Problem: at which share of O replaced by S does the lattice parameter a of ZnPt3O6 (Cmmm) reach 7.210 Å, within 0.070 Å? We answer this with calculations using SevenNet-0 in SevenNet. The allowed settings are 0, 16.7, 66.7 and 100 %, and no others.

A first calculation at 100 % yields 8.659 Å. The first setting lies at the end of the range. Its value is too high. So the search continues on the one side that is left, with 66.7 %. This gives 8.230 Å. The value moved toward the target without reaching it. So we go further, to 0 %. The result is 7.167 Å. We are done. The setting 0 % gives 7.167 Å, which meets the target of 7.210 Å. In total we needed three runs.